# Memo: which of the crystals of space group P3m1 meets the wanted bulk modulus

The question is which of 14 crystals of space group P3m1 has a bulk modulus of 40.1 GPa, within 7.0 GPa. I calculate the bulk modulus with SevenNet-0 in SevenNet 0.13.0, one candidate at a time. From earlier calculations I already have the mean nearest-neighbour distance of every candidate. They are listed here.

\begin{tabular}{lr}
\hline
candidate & mean nearest-neighbour distance (Å) \\
\hline
TiNb2Co8W & 2.47 \\
Li2CuHgSb2 & 2.74 \\
KAlTe2 & 2.77 \\
ZrHfSnO6 & 2.21 \\
HfTiSO & 2.30 \\
AlCuPt & 2.53 \\
CdSn2Te2Se & 3.04 \\
Ta2NbCN2 & 2.22 \\
LaGdO3 & 2.37 \\
TaVC & 2.09 \\
BaSrPbF6 & 2.56 \\
Al6Sb5As & 2.63 \\
WSiC2 & 1.93 \\
Co3Pd4Sn4 & 2.61 \\
\hline
\end{tabular}

Earlier results for crystals of space group P3m1 show that those with a larger mean nearest-neighbour distance mostly have a lower bulk modulus. This relation guides the choice among the candidates.

I began with AlCuPt. Its bulk modulus comes out as 152.6 GPa. That is too high, so the next candidate should have a larger mean nearest-neighbour distance. I chose CdSn2Te2Se, whose mean nearest-neighbour distance is 3.04 Å. It gives 43.1 GPa. This is the crystal I was looking for, so the search ends here.